Problem: which of 11 crystals that contain chromium has a density of 6.7 g/cm³, within 0.1 g/cm³? The density is calculated with PBEsol in the unnamed plane-wave code, one candidate at a time.

The table gives the known mean atomic mass of the candidates:

| candidate | structure | mean atomic mass (u) |
|---|---|---|
| CrAuO2 | R-3m | 70.24 |
| Cr3C2 | Cmcm | 36.00 |
| CuCrO2 | R-3m | 36.88 |
| CrAs | NiAs type | 63.46 |
| LuCrAsO | P4/nmm | 79.47 |
| NbCr2 | cubic Laves | 65.63 |
| SrCrO3 | cubic perovskite | 37.52 |
| Cr2CuTe4 | spinel | 96.85 |
| Cr2C | P-3m1 | 38.67 |
| AlCr2C | P6_3/mmc | 35.75 |
| CrO2 | CdI2 type | 28.00 |

Earlier results for crystals that contain chromium show that those with a higher mean atomic mass mostly have a higher density. This guides the choice of the next candidate. First comes AlCr2C. Its density is 5.5 g/cm³. Since the value is too low, the search moves to a higher mean atomic mass. The choice is NbCr2 (65.63 u), which gives 8.1 g/cm³. Above the target: a lower mean atomic mass is needed, and Cr2C, at 38.67 u, gives 6.7 g/cm³. The search therefore ends here, after three runs, with the crystal that reaches 6.7 g/cm³.